The exercise asked at which biaxial strain in the (001) plane the Fermi velocity of GaRu (CsCl type) reached 4.896 ×10⁵ m/s, within 0.004 ×10⁵ m/s. Calculations with PBEsol in VASP were used to answer it. Runs could be carried out only at -1.5, -0.75, 0, +0.75 and +1.5 %, so the search was restricted to these settings.

The search started with a run at 0 %, which gave 4.928 ×10⁵ m/s.
Too high, but one run alone did not reveal which way to move. A run at +0.75 % followed and gave 4.895 ×10⁵ m/s.
With the result inside the tolerance around the target of 4.896 ×10⁵ m/s, the search finished after two runs.